Finding the biaxial strain in the (001) plane that gives Co8Si3Ge (Pm) a chosen mean nearest-neighbour distance

Using PBE in the unnamed code, we search for the biaxial strain in the (001) plane at which the mean nearest-neighbour distance of Co8Si3Ge (Pm) comes to 2.318 Å, allowing a deviation of 0.001 Å. Our calculations admit no settings other than 0, +0.5, +1 and +1.5 %.

We start the search at +1.5 %, which gives 2.331 Å. So far the value is too high. Given that stretching a crystal usually moves its atoms apart, the search turns to +1 %, where the calculation yields 2.327 Å. Drawing a straight line through the last two results, we expect the target at about -0.12 %. The nearest setting we can use is 0 %, which yields 2.318 Å. Here the result reaches the target of 2.318 Å within the tolerance, and the search ends.